### Locating a chosen work function among films that contain zinc

The task is to find, among 10 films that contain zinc, one whose work function is 1.9 eV within 0.1 eV. Candidates are calculated one by one with PBE, using SIESTA. Each candidate has a mean nearest-neighbour distance known from earlier calculations. These values appear in the following table.

<table>
<tr><th>candidate</th><th>crystal structure</th><th>film</th><th>mean nearest-neighbour distance (Å)</th></tr>
<tr><td>La2ZnAu(110)</td><td>P4/mmm</td><td>5.4 Å</td><td>3.063</td></tr>
<tr><td>ZnAu(10-10)</td><td>NiAs type</td><td>10.5 Å</td><td>2.620</td></tr>
<tr><td>Zn3HgPt2(001)</td><td>–</td><td>7 Å, Hg at the surface</td><td>2.580</td></tr>
<tr><td>Zr4Zn2PdPt(110)</td><td>–</td><td>10 Å, Pt at the surface</td><td>2.828</td></tr>
<tr><td>Ti2ZnPt(110)</td><td>P4mm</td><td>4.6 Å</td><td>2.596</td></tr>
<tr><td>LuScZnPt(110)</td><td>–</td><td>9 Å, Lu at the surface</td><td>2.791</td></tr>
<tr><td>ZnSiP2(11-20)</td><td>R3m</td><td>5.7 Å</td><td>2.261</td></tr>
<tr><td>ZnCd(11-20)</td><td>–</td><td>9 Å, Cd at the surface</td><td>2.720</td></tr>
<tr><td>Zn2Au3(001)</td><td>–</td><td>7 Å, Zn at the surface</td><td>2.690</td></tr>
<tr><td>ZnCuSe2(11-20)</td><td>R3m</td><td>5.9 Å</td><td>2.414</td></tr>
</table>

For films that contain zinc, earlier results link a larger mean nearest-neighbour distance to a smaller work function in most cases. The choice of the next candidate follows this rule.

1. The first candidate is Zn3HgPt2(001), whose work function comes out at 3.8 eV.
2. Above the target as it is, this result calls for a crystal with a larger mean nearest-neighbour distance. The choice falls on Zr4Zn2PdPt(110), with 2.828 Å, which gives 4.0 eV.
3. With Zr4Zn2PdPt(110), the result departs from the target rather than approaching it. This shows that the mean nearest-neighbour distance is not all that matters, and the search continues. Since the value exceeds the target, the search moves to La2ZnAu(110), whose mean nearest-neighbour distance of 3.063 Å is larger. Its result is 1.9 eV.

That matches the target of 1.9 eV within the tolerance, so this is the crystal that was looked for.